The task is to find the share of Zr replaced by Ti at which ZrO2 (P4_2/nmc) has a density of 5.315 g/cm³, within 0.060 g/cm³. The runs use PET-OMAD-S in UPET. Only the following settings are available: 0, 25, 50 and 75 %.

A first calculation at 75 % yields 4.977 g/cm³. A value that is too low at an end setting leaves one direction open. The search takes that direction. 25 % gives 5.714 g/cm³. The last two runs define a straight line. It hits the target near 52 %. The run at 50 %, the nearest setting, gives 5.307 g/cm³. The tolerance is met. The search stops here.